# Finding the pressure that gives Ti2CN (R-3m) a chosen volume per atom

At which pressure does the volume per atom of Ti2CN (R-3m) come to 9.699 Å³, within 0.020 Å³? We determine this with PET-OMat-S in UPET. Only the settings 0, 2.5, 5, 7.5 and 10 GPa are open to calculation.

The search begins at 0 GPa, where the result is 9.904 Å³. The value so far is too high. Since pressure lowers the volume per atom, the next run moves to 2.5 GPa, which gives 9.805 Å³. A straight line through the two latest results crosses the target near 5.2 GPa. We therefore calculate at 5 GPa, the nearest setting, and get 9.710 Å³. The result meets the target within the tolerance, and the search stops after three runs.